Search among 9 crystals of space group P4/mmm that contain gold for a mean nearest-neighbour distance of 2.6510 Å, within 0.0200 Å. Each candidate is calculated separately with PBE, using Quantum ESPRESSO 7.5.

Known in advance for every candidate: the mean atomic mass.

| candidate | mean atomic mass (u) |
|---|---|
| KNaAu2 | 114.0 |
| Mn4Zn3Au | 76.6 |
| K2InAuI6 | 115.1 |
| MgZnNiAu | 86.3 |
| Mn2NiAu | 91.4 |
| TiAu2MoO6 | 63.4 |
| K2TlAuI6 | 124.1 |
| K2GaAuI6 | 110.6 |
| K2AlAuI6 | 106.4 |

For crystals of space group P4/mmm that contain gold, earlier results indicate that the mean nearest-neighbour distance is mostly larger where the mean atomic mass is higher. The choice of candidates follows this trend. The first candidate is K2AlAuI6. Its mean nearest-neighbour distance comes out at 3.0352 Å. Since the value exceeds the target, we move to a lower mean atomic mass and take MgZnNiAu, whose mean atomic mass is 86.3 u. The result is 2.6451 Å. This crystal meets the target 2.6510 Å within the tolerance, so it is the one sought. The search ends after two runs.